### A search among crystals of space group P6/mmm for a chosen shear modulus

Calculations with SevenNet-l3i5 in SevenNet 0.13.0 were made one candidate at a time to find which of 14 crystals of space group P6/mmm had a shear modulus of 67.0 GPa, with a tolerance of 2.0 GPa. The formation energy of each candidate was known from earlier calculations and is listed in the following table.

| candidate | formation energy (eV/atom) |
|---|---|
| LaCo3Si2 | −0.66 |
| NbMoB4 | −0.49 |
| MgGa6Co6 | −0.27 |
| TiCo6Si6 | −0.59 |
| LaFe3Si2 | −0.50 |
| LaRu3Pb2 | 0.19 |
| MgCo6Si6 | −0.48 |
| YCo3NiB | −0.36 |
| ZrRh3B2 | −0.60 |
| IrPb | 0.25 |
| Ni3CuSn2 | −0.07 |
| SrHfCu10 | −0.03 |
| AgRu3Si2 | −0.02 |
| Ni3Sn2Sb | −0.19 |

The selection was guided by earlier results for crystals of space group P6/mmm, in which the shear modulus was mostly lower where the formation energy was higher. Starting with AgRu3Si2, the calculation gave 40.6 GPa. Since the result was too low, the search moved to YCo3NiB, a crystal with a lower formation energy of −0.36 eV/atom. Its value was 55.1 GPa. By a linear estimate through the last two results, the target lay at a formation energy of about −0.64 eV/atom. Of those not yet calculated, LaCo3Si2, at −0.66 eV/atom, came closest. It gave 66.0 GPa. It was thus the crystal that had been looked for, with a result matching the target of 67.0 GPa.